### Finding the pressure that gives GdYN2 (P-6m2) the right density

This search looks for the pressure that brings the density of GdYN2 (P-6m2) to 7.218 g/cm³, to within 0.040 g/cm³, using PBEsol in the unnamed plane-wave code. Runs are available at 0, 5, 10 and 15 GPa and at no other settings.

Starting at 5 GPa, the calculation returns 6.886 g/cm³.

It is known that pressure raises the density. Since the value found so far is too low, the search shifts accordingly to 15 GPa, where the result is 7.297 g/cm³.

As the target sits between the results at 5 GPa and 15 GPa, the setting 10 GPa in between is tried next. The result is 7.099 g/cm³.

The search closes without a match. The target of 7.218 g/cm³ lies between the results for 10 GPa and 15 GPa, two adjacent settings, but both miss by more than the tolerance allows. Of the pair, 15 GPa comes nearest with 7.297 g/cm³. Interpolating linearly between them puts the target at about 13.0 GPa.